**Identifying a crystal with a chosen longitudinal speed of sound among crystals that contain sulfur**

We search 15 crystals that contain sulfur for one with a longitudinal speed of sound of 2.61 km/s to within 0.10 km/s, computing each candidate in turn with PET-OMat-S in UPET 0.3.1.

The following table gives the known mean atomic mass of every candidate.

| candidate | structure | mean atomic mass (u) |
|---|---|---|
| Zn3Hg2S5 | R3m | 75.76 |
| Hg2Pb2Se3S | Pm | 135.57 |
| LiAlS2 | R3m | 24.51 |
| MgBe3SeS3 | R3m | 28.31 |
| ZrSiS | P4/nmm | 50.46 |
| Cd6TeSe3S2 | P2 | 91.92 |
| Mg4CdSe3S2 | I-4m2 | 51.07 |
| KIrS2 | P-3m1 | 73.86 |
| Cr3AlCd2S8 | R-3m | 47.45 |
| Zn2TeS | R3m | 72.60 |
| Zn2BeSeS2 | P3m1 | 47.14 |
| CdPb5S6 | C2/m | 111.73 |
| Cu3AsSeS3 | R3m | 55.09 |
| Sr3Nb2S7 | C2/m | 56.09 |
| Pd4Se3S5 | R3 | 68.57 |

Among crystals that contain sulfur, previous calculations indicate that those with a higher mean atomic mass tend to have a lower longitudinal speed of sound. The search uses this trend.

1. First, KIrS2 is calculated, yielding 4.55 km/s.
2. This is too high, so a crystal with a higher mean atomic mass follows: CdPb5S6, with 111.73 u. It gives 3.42 km/s.
3. The result exceeds the target. We turn to Hg2Pb2Se3S, whose mean atomic mass is higher at 135.57 u, and obtain 2.68 km/s.

With the target of 2.61 km/s met, this crystal is the one sought, found after three runs.